### Identification of a crystal with the required formation energy among crystals of space group P312

The formation energy is calculated with LDA in GPAW 26.7.0 for one candidate at a time, until one of 10 crystals of space group P312 gives −1.4150 eV/atom within 0.0500 eV/atom.

The table below lists the mean nearest-neighbour distance of every candidate, as obtained in earlier calculations.

```
candidate,mean nearest-neighbour distance (Å)
SrPtTeO6,1.9970
V6AsN2,2.0133
V6PN2,1.9987
GaBiSeO6,1.8857
CdSnPbCl6,2.6374
V6BiN2,2.0598
GaBiTeO6,1.9714
GaBiSO6,1.7813
V6SbN2,2.0448
GaWBiO6,1.9638
```

The choice is guided by a trend seen in earlier results for crystals of space group P312: the mean nearest-neighbour distance and the formation energy mostly rise together. GaBiSO6 is calculated first, giving −1.5749 eV/atom. This is too low, so a crystal with a larger mean nearest-neighbour distance is taken next: GaBiSeO6, with 1.8857 Å. It gives −1.4458 eV/atom. A value of −1.4458 eV/atom is obtained for GaBiSeO6, meeting the target of −1.4150 eV/atom. Two runs were needed in total.